The thickness of a film with (10-10) faces at which AlAgO2 (P6_3/mmc) attains a given electron affinity

The thickness of a film with (10-10) faces is sought at which AlAgO2 (P6_3/mmc) has an electron affinity of 3.743 eV, within 0.008 eV, using calculations with SG4 in VASP. The geometries come from an earlier relaxation with HSE06. Calculations are available only at 5, 7.5, 10 and 12.5 Å.

A first calculation at 7.5 Å gives 3.873 eV. With the value too high and only one run so far, a second run at 5 Å is needed. It yields 3.740 eV. The search thus ends after two runs, the target of 3.743 eV being met within the tolerance.